Searching crystals that contain cadmium for a crystal with a target volume per atom

Goal: a volume per atom of 21.04 Å³ (tolerance 0.40 Å³) among 11 crystals that contain cadmium. Method: PBE in VASP, one candidate per run. I list the candidates with their mean atomic mass, which was available before the search.

| candidate | mean atomic mass (u) |
|---|---|
| Be3CdS2 (Pc) | 33.93 |
| CdZnS2 (P3m1) | 60.48 |
| Cd3TeSe2 (P1) | 103.80 |
| Zn2CdTe3 (P6_3mc) | 104.33 |
| MgCd3Se4 (P3m1) | 84.68 |
| CdTeSe4 (P6/mmm) | 92.65 |
| Na4CdIr (F-43m) | 66.10 |
| BeCdS4 (P-43m) | 41.61 |
| CdTe (P6_3/mmc) | 120.00 |
| Mg3CdSe4 (Pm-3m) | 62.65 |
| Li2Cd (Fd-3m) | 42.10 |

To choose among the candidates, I rely on earlier results for crystals that contain cadmium, which show that those with a higher mean atomic mass mostly have a larger volume per atom.

1. Starting candidate: CdTe, result 35.08 Å³.
2. Since the value exceeds the target, I took Li2Cd, whose mean atomic mass is lower at 42.10 u. The result was 21.31 Å³.

With this result inside the tolerance, I have found the crystal, after two runs.